Matching a wanted change in volume per atom with one of the point defects in crystals that contain arsenic

We look for a change in volume per atom of 2.5 %, within 0.2 %, among 10 point defects in crystals that contain arsenic, calculating one candidate at a time with PET-MAD-S 1.6+D3(BJ) in UPET 0.3.1.

Earlier calculations give the distance to the site's neighbours of each candidate:

| candidate | crystal structure | defect | mean distance to neighbours (Å) |
|---|---|---|---|
| GaAs | zinc blende | Pb-doped, cell of 32 atoms | 2.663 |
| As2Te3 | C2/m | Pb-doped, cell of 30 atoms | 3.113 |
| Al5As2P3 | I-4m2 | Zn-doped, cell of 50 atoms | 2.416 |
| TaNbAsP | Pc | 12.5% Se | 2.616 |
| GaIn2As3 | I-4m2 | 10% Sn | 2.613 |
| MgGeAs2 | I-42d | In-doped, cell of 32 atoms | 2.597 |
| Ga5SbAs4 | R3m | Pb-doped, cell of 30 atoms | 2.691 |
| AlInAs2 | R3m | Sn-doped, cell of 32 atoms | 2.631 |
| Al3Ga3Sb5As | Cm | Se-doped, cell of 24 atoms | 2.596 |
| InAs | Pa-3 | Zn-doped, cell of 32 atoms | 2.486 |

Among point defects in crystals that contain arsenic, a larger distance to the site's neighbours mostly goes with a larger change in volume per atom, according to earlier results. This helps us choose.

1. The calculation for In-doped MgGeAs2, the first candidate, gives 1.2 %.
2. That is too low, so the next crystal should have a larger distance to the site's neighbours: Pb-doped Ga5SbAs4, with 2.691 Å. It gives 2.8 %.
3. From the last two results, a linear estimate gives a distance to the site's neighbours of about 2.673 Å. We take Pb-doped GaAs, the nearest remaining crystal at 2.663 Å, and get 2.5 %.

So this is the crystal we wanted, found after three runs.